Question: at which biaxial strain in the (001) plane does the minimum direct gap of CaF2 (rutile) reach 6.68 eV, within 0.01 eV? We answer this with PBE calculations in VASP 6.6.1. Runs are only possible at 0, +1.2, +2.4 and +3.6 %.

The search begins at 0 %, with a result of 6.73 eV. Run one sat at the edge of the available settings. The value it gave was too high. So the search can only move one way from here. Next up is +1.2 %, which gives 6.71 eV.

Right direction, too short a step. A run at +2.4 % gives 6.68 eV. This value is close enough to the target of 6.68 eV. The search took three runs.